Which pressure puts the lattice parameter a of BaNaNbBiO6 (F-43m) at 8.287 Å, allowing 0.010 Å either way? Runs with PBE in VASP 6.6.1 provide the answer. The calculations could be run only at 0, 4, 8, 12 and 16 GPa.

The search begins at 16 GPa, which gives 8.203 Å. The value stands too low at this point. Because pressure usually shortens the lattice parameters, the right move is clear. The search goes to 8 GPa. There it finds 8.323 Å. By a linear estimate, the target lies near 10.4 GPa. The next run uses the closest setting, 12 GPa. It returns 8.260 Å. The search stops here with no setting that fits. Neighbouring settings 8 GPa and 12 GPa give results on either side of 8.287 Å. Neither is within the tolerance. Setting 12 GPa comes closest, with 8.260 Å. Linear interpolation puts the target at around 10.3 GPa.